**Finding the biaxial strain in the (001) plane at which InAlSb2 (P-4m2) reaches a chosen minimum direct gap**

The task is to find the biaxial strain in the (001) plane at which InAlSb2 (P-4m2) has a minimum direct gap of 0.868 eV, to within 0.004 eV, using calculations with HSE06@PBE in GPAW. All calculations start from structures that were relaxed with PBE in a previous step. Only -2.25, -1.5, -0.75 and 0 % are available as settings for the runs, and any answer must be chosen from among them.

As a starting point we take −1.5 %, and the result is 0.924 eV. That is above the target, but one point is not enough to know in which direction to move. A second run at −0.75 % gives 0.897 eV. A straight line through the last two runs reaches the target at about +0.06 %. The nearest available setting is 0 %, and it gives 0.866 eV. This is close enough to 0.868 eV, so the answer is 0 %, where we obtain 0.866 eV. The search took three runs.

The following table gathers the runs just described, keeping the order in which they were done.

```
strain (%)  minimum direct gap (eV)
−1.5                          0.924
−0.75                         0.897
0                             0.866
```